This search looks for the pressure at which the band gap of Si6SnC7 (R3m) comes to 0.654 eV, within 0.006 eV. Each run uses PBE in VASP 6.6.1. Only the values 0, 2, 4 and 8 GPa can be sampled in the calculations.

We start at 0 GPa. The result is 0.711 eV.

Run one used the outermost setting, and the value came out too high. The remaining settings are all on one side. The search moved to 2 GPa. This run gave 0.680 eV.

A linear estimate from the last two runs puts the target near 3.7 GPa. The closest setting is 4 GPa. It gives 0.650 eV.

This meets the target of 0.654 eV within the tolerance. The search ends.